For BaFe2P2 (I4/mmm), the biaxial strain in the (100) plane is sought at which the volume per atom equals 16.86 Å³ to within 0.03 Å³. The calculations use PBEsol in VASP 6.6.1. Runs can be carried out at the following settings only: -3, -2, -1 and 0 %.

The initial run at 0 % gives a value of 17.34 Å³. As stretching a crystal usually gives it more volume, and the present result is too high, the setting −2 % lies on the appropriate side. Its run gives 16.87 Å³. This is within the tolerance, and the search ends here.